Calculations with r2SCAN in VASP search 9 films with (100) faces that contain oxygen for an electron affinity of 4.69 eV, within 0.10 eV, one candidate at a time. The table below collects the band gap of every candidate, taken from earlier calculations.

```
candidate	crystal structure	film	band gap (eV)
SrHfO3(100)	Pnma	11.6 Å	4.203
ZnSn2O3(100)	C2/m	8.9 Å	2.201
LaTaSiGeO8(100)	I-4m2	10.4 Å	3.011
CO2(100)	P4_12_12	4.0 Å	5.350
Sr2GaSbO6(100)	I4/m	11.0 Å	1.519
LaClO(100)	P4/nmm	12.4 Å	4.601
KNa2AsO4(100)	I-42m	11.5 Å	3.959
ThGeO4(100)	I4_1/amd	10.9 Å	4.344
NaSbO3(100)	Pnma	5.5 Å	1.813
```

Among films with (100) faces that contain oxygen, a larger band gap mostly goes with a smaller electron affinity, as earlier results show. The search uses this to pick candidates.

A calculation for KNa2AsO4(100), the first candidate, yields 2.62 eV. Since the value is too low, the search moves to Sr2GaSbO6(100), whose band gap is smaller at 1.519 eV. Its result is 4.72 eV. The result for Sr2GaSbO6(100), 4.72 eV, meets the target, so the search stops after two runs.